**Looking among crystals that contain nickel for a set density**

One at a time, 9 crystals that contain nickel are calculated with LDA in Quantum ESPRESSO 7.5 until one has a density of 6.447 g/cm³, within 0.400 g/cm³.

The table lists the mean atomic mass of each candidate, which is already known.

| candidate | structure | mean atomic mass (u) |
|---|---|---|
| NiPt | WC type | 127 |
| CrNi4 | I4/m | 57 |
| CoNi6Pt7 | C2/m | 127 |
| NiIrSi | half-Heusler | 93 |
| NiPdRuSi6 | P3m1 | 48 |
| NiPt2IrSi4 | Pm | 94 |
| Ni2CuRh | Cmmm | 71 |
| Ni6SbS2 | I4mm | 60 |
| InNi | CsCl type | 87 |

Among crystals that contain nickel, a higher mean atomic mass has mostly gone with a higher density in earlier results. The search uses this as a guide, within crystals that contain nickel. The search starts with CoNi6Pt7, whose density comes out at 16.842 g/cm³. Too high. The next candidate should have a lower mean atomic mass, so NiPdRuSi6 (48 u) is tried. It gives 5.628 g/cm³. A straight line through the last two results puts the target at a mean atomic mass of about 54 u. Of those left, CrNi4 comes nearest (57 u) and gives 9.432 g/cm³. The search has come to an end with no match for 6.447 g/cm³. Judging by the results and the rule behind the search, the mean atomic mass ought to be between 48 u and 57 u. None of the untried candidates sits in that band. Of those tried, NiPdRuSi6 was nearest, with 5.628 g/cm³.